The task is to find, among 13 crystals that contain oxygen, a crystal with a mean nearest-neighbour distance of 1.9757 Å within 0.0200 Å. We calculate one candidate after another with PBEsol, using VASP.

Before the search, we collect the known mean atomic mass of every candidate in a table.

```
candidate          mean atomic mass (u)
CdFePb2O4 (Pmmm)                  80.83
MgZrB2O6 (R-3)                    23.31
TiFePbBiO6 (Imm2)                 61.59
CaMgPt6O8 (Pm-3)                  85.18
Rb2KAuO (P4/mmm)                  84.60
TaGaO2 (R-3m)                     70.67
Zr2Hf3NO4 (R3m)                   79.59
Gd2Se2O (Pnma)                    97.69
Ba2LaAg5O6 (C2/m)                 74.92
Cs3VO4 (I-42m)                    64.21
BaSrW2O6 (P4/mmm)                 68.86
Ti2MnFeO6 (R3)                    30.25
LaScNb2O8 (I-4)                   41.47
```

Among crystals that contain oxygen, a higher mean atomic mass mostly goes with a larger mean nearest-neighbour distance, according to earlier results. This guides which candidate I pick next.

For the first candidate, CaMgPt6O8, we obtain 2.0906 Å. This is above the target, so we pick a crystal with a lower mean atomic mass next: Ba2LaAg5O6, with a mean atomic mass of 74.92 u. It gives 2.2963 Å. The result for Ba2LaAg5O6 moves away from the target, against the rule of thumb, so the mean atomic mass is not all that counts. We continue the search. With the result above the target, we turn to a lower mean atomic mass. The candidate TiFePbBiO6 has a mean atomic mass of 61.59 u and gives 1.9749 Å. This matches 1.9757 Å within the tolerance, so the search ends here after three runs.